Computational search for a given shear modulus in crystals of space group P-3m1 that contain thallium

Among 8 crystals of space group P-3m1 that contain thallium, one with a shear modulus of 29.7 GPa, within 0.9 GPa, is sought. The shear modulus is calculated for one candidate at a time at the PBEsol level with Quantum ESPRESSO 7.5. Earlier calculations provide the formation energy of every candidate, and these values are collected below.

```
candidate  formation energy (eV/atom)
KTlCl2                        -1.4636
GaTlAg2O4                     -0.7996
Ca3Tl2Cd                      -0.4648
KTlBr2                        -1.3590
KTlI2                         -1.1672
Y3Mg2Tl                       -0.2506
Y3Zn2Tl                       -0.3847
Y3MgTl2                       -0.3952
```

Candidates are selected on the basis that, for crystals of space group P-3m1 that contain thallium, earlier results mostly link a higher formation energy with a higher shear modulus.

A value of 7.0 GPa is obtained for KTlBr2, the first candidate. As the result is too low, Y3MgTl2 is calculated next, its formation energy of -0.3952 eV/atom being higher. It yields 29.5 GPa. This result is within the tolerance, so this crystal was identified as the one sought.